Here the goal is a density of 8.006 g/cm³, to within 0.100 g/cm³, and the candidates are 10 crystals of space group I4/mmm that contain tin. Using PET-OMAD-S in UPET 0.3.1, we calculate them one at a time. The table below gives the mean atomic mass, which is known for all candidates:

| candidate | mean atomic mass (u) |
|---|---|
| SnPb2S3 | 104.9 |
| V2Sn | 73.5 |
| SnPb4S5 | 110.8 |
| CuSn2 | 100.3 |
| Cd2SnTe3 | 121.1 |
| Cd2SnS3 | 73.3 |
| Cd2SnSe3 | 96.7 |
| CuAuSn | 126.4 |
| Sn3Te2Se | 115.1 |
| In2AuSn2 | 132.8 |

The choice is guided by a pattern seen earlier in crystals of space group I4/mmm that contain tin. Those whose mean atomic mass is higher mostly have a higher density. First up is Cd2SnS3, and its density is 5.819 g/cm³. The value lies below the target. A crystal with a higher mean atomic mass should help, so CuSn2 (100.3 u) is next, giving 7.975 g/cm³. That settles it: this crystal is the one we were after.